At which pressure does CdTe (zinc blende) attain a minimum direct gap of 0.98 eV within 0.02 eV? I address this question with AM05 in SIESTA 5.4.2. The settings available to me were 0, 1, 2, 3 and 4 GPa, and I have no results in between.

My first run, at 0 GPa, gives 0.74 eV. My first result, obtained at one limit of the settings, was below the target. With only one direction left to explore, I ran 2 GPa next and obtained 0.91 eV. Drawing a straight line through the two most recent results, I place the target at about 2.8 GPa. The calculation at 3 GPa, the closest setting available, yields 0.98 eV. This is close enough to 0.98 eV to meet the tolerance, and I stopped there.